Screening crystals of the NiAs type for a desired density of states near the Fermi level

The aim is to find, among 8 crystals of the NiAs type, one with a density of states near the Fermi level of 0.605 states/eV per atom within 0.020 states/eV per atom. Candidates are calculated one at a time with r2SCAN+rVV10 in VASP 6.6.1. Before these calculations, the structures were relaxed with r2SCAN, which is not the method used here.

The following table lists the mean atomic mass of each candidate, which is already known.

```
candidate  mean atomic mass (u)
PdTe                      117.0
RhB                        56.9
CoAs                       66.9
IrAs                      133.6
SiC                        20.0
AlP                        29.0
NiSe                       68.8
NiAs                       66.8
```

Within crystals of the NiAs type, earlier data show that crystals with a higher mean atomic mass mostly also have a higher density of states near the Fermi level. This is used to direct the search.

First, NiAs is calculated, giving 0.475 states/eV per atom. As the value is below the target, CoAs is tried next, having a higher mean atomic mass (66.9 u). It yields 0.591 states/eV per atom. This matches the target of 0.605 states/eV per atom within the tolerance, so the search is complete.